Our question: at what share of Ti replaced by Zr does the longitudinal speed of sound of TiN (rock salt) reach 9.40 km/s, within 0.10 km/s? We answer it with PBEsol calculations in VASP. We can only run the calculation at a fixed set of settings. These are 0, 25, 50, 75 and 100 %.

First try: 0 %. This gives 10.12 km/s. The first run sat at the edge of the available settings. Its result was too high, so every remaining candidate lies on one side. We try 50 % and get 8.85 km/s. Draw a straight line through the last two runs. It reaches the target at about 28 %. The nearest available setting is 25 %. It gives 9.40 km/s. This is within the tolerance, and the search ends. In total we made three runs.

All runs are collected in the following table. They appear in the order in which they were done.

| share replaced (%) | longitudinal speed of sound (km/s) |
|---|---|
| 0 | 10.12 |
| 50 | 8.85 |
| 25 | 9.40 |